## Finding the pressure at which AlAu2 (I4/mmm) reaches a given lattice parameter c

At which pressure does the lattice parameter c of AlAu2 (I4/mmm) come to 8.67 Å, to within 0.01 Å? We answer this question with PBEsol calculations in SIESTA 5.4.2. The search is restricted to the settings at which runs can be performed, namely 0, 4, 8, 12 and 16 GPa.

A first calculation at 4 GPa gives a value of 8.76 Å. We know from physics that pressure usually shortens the lattice parameters. With the present value too high, the appropriate next setting is 8 GPa, and the calculation there gives 8.72 Å. Drawing a straight line through the two most recent points, we expect the target at roughly 13.0 GPa. The closest setting we can use is 12 GPa. It gives 8.70 Å. A linear estimate from the last two results places the target near 18.0 GPa. We therefore run at 16 GPa, the nearest setting available, and obtain 8.67 Å. This value is close enough to 8.67 Å, and the search is complete after four runs.